### A target density of states near the Fermi level among crystals that contain ruthenium

The aim is to find, among 11 crystals that contain ruthenium, a crystal whose density of states near the Fermi level is 1.464 states/eV per atom within 0.050 states/eV per atom. We calculate one candidate after another, using PBE in VASP. Each candidate comes with a known mean atomic mass, as listed below.

\begin{tabular}{lrr}
\hline
candidate & structure & mean atomic mass (u) \\
\hline
ZrRuPb2O6 & P4/mmm & 70 \\
CoPdRu2 & P4/mmm & 92 \\
Al3PtRhRu & P4mm & 80 \\
Fe2Ru & Fmmm & 71 \\
NiCuRu & P3m1 & 74 \\
CaZrRuPbO6 & F-43m & 54 \\
Sr2RuPbO6 & I4/m & 58 \\
NiPtRu2 & C2/m & 114 \\
Ta3NbRu4 & I4/mmm & 130 \\
Co2IrRu & C2/m & 103 \\
TaAgRu2 & Heusler & 123 \\
\hline
\end{tabular}

To choose the next candidate, we rely on a trend seen in earlier results for crystals that contain ruthenium: a higher mean atomic mass mostly comes with a higher density of states near the Fermi level.

1. Starting with CaZrRuPbO6, we get 0.269 states/eV per atom.
2. Too low, so we move to a higher mean atomic mass and try NiPtRu2 (114 u). Its result is 1.497 states/eV per atom.

This is the crystal we were looking for, and the search ends here.